The thickness of a film with (111) faces is varied until the electron affinity of Mg2Ge (antifluorite), calculated with PW91 in Quantum ESPRESSO, lies within 0.01 eV of 2.66 eV. All structures had first been relaxed, using PBEsol. Calculations are available only at 7.3, 11, 14.7 and 18.4 Å.

A first run at 11 Å yields 2.76 eV.
The result lies above the target, and one run cannot tell which way to move. Trying 7.3 Å gives 2.66 eV.
This is within the tolerance, so the search ends after two runs.